For Mo2TeS3 (single layer), the goal is a band gap of 1.995 eV within 0.001 eV, and GLLB-SC calculations in GPAW 26.7.0 are used to find the share of S replaced by Se that achieves it. The crystal structures used here had been relaxed beforehand with a different method, PBEsol. Runs were possible at 0, 33.3, 66.7 and 100 % and at no other settings, which limits the question to these points.

At 0 %, the initial run gives 2.152 eV. With the first run at a limit of the range and its value too high, the search could move in one direction only. It turned next to 66.7 %, and the result was 1.994 eV. That is close enough to the target of 1.995 eV, and the search is complete after two runs.